Density of Mg4ZnO5 (I4/m) versus biaxial strain in the (001) plane: search for a target value

The aim is to find the biaxial strain in the (001) plane at which the density of Mg4ZnO5 (I4/m) reaches 4.154 g/cm³, within 0.010 g/cm³. Calculations with PET-OMAD-S in UPET are used. Only the settings -2, -1, 0, +1 and +2 % are accessible to the calculations.

At 0 %, the first run yields 4.262 g/cm³.

The value so far is too high. Since stretching a crystal usually lowers its density, the next setting is +1 %, which gives 4.209 g/cm³.

Fitting a straight line to the last two runs puts the target near +2.0 %. At +2 %, the nearest available setting, the result is 4.154 g/cm³.

The result is within tolerance, which ends the search after three runs.